## Which of the rubidium-doped crystals that contain oxygen has the change in volume per atom we want?

Which of 13 rubidium-doped crystals that contain oxygen has a change in volume per atom of 1.296 %, within 0.100 %? I calculate the change in volume per atom with PBEsol in VASP 6.6.1, one candidate at a time.

Earlier calculations give the distance to the site's neighbours for each candidate, as listed here.

| candidate | crystal structure | defect | mean distance to neighbours (Å) |
|---|---|---|---|
| Ba5SrO6 | C2/m | Rb-doped, cell of 24 atoms | 2.89 |
| Ba3Hf2SnO9 | P4/mmm | Rb-doped, cell of 30 atoms | 2.97 |
| Ba2ZrPbO6 | Fm-3m | Rb-doped, cell of 40 atoms | 3.07 |
| KClO3 | R3m | Rb-doped, cell of 35 atoms | 3.01 |
| K2MoO4 | C2/m | Rb-doped, cell of 28 atoms | 2.88 |
| KBe2BO3F2 | R32 | Rb-doped, cell of 36 atoms | 2.83 |
| K3TaO8 | I-42m | Rb-doped, cell of 24 atoms | 2.81 |
| CsO2 | I4/mmm | Rb-doped, cell of 24 atoms | 2.99 |
| SrAu2O4 | I4_1/a | Rb-doped, cell of 28 atoms | 2.78 |
| K2ZrO3 | Pnma | Rb-doped, cell of 24 atoms | 2.90 |
| K3NaS2O8 | P-3m1 | Rb-doped, cell of 42 atoms | 2.68 |
| Ba2HfTiO6 | Fm-3m | Rb-doped, cell of 40 atoms | 2.92 |
| Ba2TiPbO6 | Fm-3m | Rb-doped, cell of 30 atoms | 2.97 |

For rubidium-doped crystals that contain oxygen, a larger distance to the site's neighbours has mostly gone with a smaller change in volume per atom in earlier results, and this guides my choice.

I start with Rb-doped Ba2ZrPbO6. The calculation gives 0.313 %.

This is too low, so I take a crystal with a smaller distance to the site's neighbours next: Rb-doped CsO2, whose distance to the site's neighbours is 2.99 Å. It gives −1.901 %.

Against the rule of thumb, Rb-doped CsO2 takes me further from the target. The distance to the site's neighbours alone does not decide the result, and I go on. I need a higher value, so I go to a crystal with a smaller distance to the site's neighbours. For Rb-doped SrAu2O4, with 2.78 Å, I get 2.923 %.

I draw a straight line through the last two points and read off a distance to the site's neighbours of about 2.85 Å. Among those left, Rb-doped KBe2BO3F2 (2.83 Å) is nearest, and I get 1.802 %.

From a linear estimate through the last two results, I expect the target near a distance to the site's neighbours of 2.85 Å. The closest remaining candidate is Rb-doped K2MoO4, at 2.88 Å. It yields 1.446 %.

By a straight line through the two latest results, the target should lie at a distance to the site's neighbours near 2.90 Å. The remaining crystal closest to this is Rb-doped K2ZrO3 (2.90 Å). Its result is 1.292 %.

That fits 1.296 % within the tolerance, and the search ends after six runs.